Calculations with PET-OMat-S in UPET 0.3.1 are used to find, among 9 crystals of space group Imm2, one whose Young's modulus equals 113 GPa within 10 GPa. One candidate is calculated at a time.

Each candidate's mean nearest-neighbour distance has already been calculated. The values are given in the table below.

\begin{tabular}{lr}
\hline
candidate & mean nearest-neighbour distance (Å) \\
\hline
TaNbWC3 & 2.20 \\
Hf3Nb2C2N3 & 2.26 \\
AlGa4AsP4 & 2.40 \\
Si3Ge10Sn3 & 2.47 \\
ZnCdHgTe3 & 2.78 \\
AlGa2AsP2 & 2.40 \\
Si9C & 2.19 \\
AlCo2Cu2 & 2.49 \\
BeCd2Se2S & 2.35 \\
\hline
\end{tabular}

Earlier results for crystals of space group Imm2 show that those with a larger mean nearest-neighbour distance mostly have a lower Young's modulus. This guides the choice of the next candidate. For Si3Ge10Sn3, the first crystal calculated, the Young's modulus is 90 GPa. Too low, so the search moves to a smaller mean nearest-neighbour distance. AlGa4AsP4, with 2.40 Å, gives 116 GPa. The result is close enough to 113 GPa, so this is the crystal that was looked for. The search took two runs.